### Matching a target elastic constant C11 among crystals of space group Fm-3m

Calculations with PBE, run in SIESTA 5.4.2, are made one candidate at a time to find which of 16 crystals of space group Fm-3m reaches an elastic constant C11 of 59 GPa, within 10 GPa. Earlier calculations give the mean nearest-neighbour distance for every candidate, as shown in the table.

| candidate | mean nearest-neighbour distance (Å) |
|---|---|
| BaCa3 | 3.8684 |
| SrTi2PbO6 | 2.1434 |
| Ba2ZrPbO6 | 2.2921 |
| Li3Pb | 2.9108 |
| NaAsF6 | 1.8515 |
| Sr2ZrPbO6 | 2.2639 |
| Li3In | 2.8846 |
| TiTl2AgF6 | 2.2494 |
| NaPF6 | 1.7272 |
| Cs2NaGaF6 | 2.2462 |
| Li3Hg | 2.7846 |
| Cs2PtCl6 | 2.6457 |
| Ba2YNbO6 | 2.2365 |
| Cs2InBiBr6 | 3.1572 |
| Cs2TeI6 | 3.2480 |
| Ba2MgWO6 | 2.1597 |

Earlier results indicate that, for crystals of space group Fm-3m, the elastic constant C11 is mostly lower where the mean nearest-neighbour distance is larger. The choice of candidates follows this pattern.

1. We start with TiTl2AgF6, which gives 47 GPa.
2. To bring the value up, the search moves to a smaller mean nearest-neighbour distance. With 2.1597 Å, Ba2MgWO6 is chosen, and it gives 205 GPa.
3. To bring the value down, the search moves to a larger mean nearest-neighbour distance. With 2.2462 Å, Cs2NaGaF6 is chosen, and it gives 57 GPa.

This crystal meets the target within the tolerance, which ends the search after three runs.